At which biaxial strain in the (001) plane does Sr2HfSnO6 (P4/m) have a density of 7.133 g/cm³, to within 0.010 g/cm³? We address this with PBEsol calculations in GPAW. Runs were possible only at the settings -1, 0, +1 and +2 %.

A first calculation at 0 % returns 7.031 g/cm³. The value obtained so far is too low. Since stretching a crystal usually lowers its density, the search moves to -1 %. This run gives 7.131 g/cm³. This is close enough to the target value of 7.133 g/cm³. The search therefore ends.